### Setting the pressure to hit a target volume per atom for TiSn3Se2S6 (C2)

The volume per atom of TiSn3Se2S6 (C2) should come to 22.96 Å³, within 0.06 Å³. I searched for the pressure that does this, using PBEsol in VASP. We can only run it at 0, 0.5, 1 and 1.5 GPa.

I started at 0 GPa. That gave 23.12 Å³.

The value is too high. From physics, pressure lowers the volume per atom. So the next run uses 0.5 GPa. The result is 22.82 Å³.

No setting hits the target. 0 GPa and 0.5 GPa sit next to each other, and 22.96 Å³ falls between their results. Neither is close enough. The best is 0.5 GPa at 22.82 Å³. Linear interpolation puts the target at about 0.27 GPa.